Dependence of the mean nearest-neighbour distance of GeSb2S4 (R3m) on biaxial strain in the (0001) plane

For GeSb2S4 (R3m), the biaxial strain in the (0001) plane is varied until the mean nearest-neighbour distance is within 0.0010 Å of 2.6587 Å. All runs use rev-vdW-DF2 in VASP. The data set contains runs at -1.5, -0.75, 0, +0.75 and +1.5 % and at no other settings.

Starting value: 2.6613 Å at 0 %.

The current value is too high. Since stretching a crystal usually moves its atoms apart, the next setting is -0.75 %, which gives 2.6544 Å.

Between -0.75 % and 0 %, which are neighbours in the set of settings, the result crosses 2.6587 Å without coming within the tolerance. Closest: 0 %, 2.6613 Å. Estimated position of 2.6587 Å by linear interpolation: about -0.28 %.